The question was at which strain along [100] under uniaxial stress the mean nearest-neighbour distance of NiCuAg4Sn2 (Pm) comes to 2.694 Å, within 0.001 Å. We answered it with PET-OMat-S calculations in UPET 0.3.1. The calculations are limited to -1, -0.5, 0, +0.5 and +1 %.

The first run, at 0 %, gave 2.700 Å. The value was too high, but one run cannot show the direction. We therefore ran a second calculation at -1 % and obtained 2.706 Å. The last two runs define a straight line that meets the target at roughly +1.00 %. The nearest setting we could use was +1 %, and it gave 2.694 Å. This lies within the tolerance of the target value. No further runs are needed.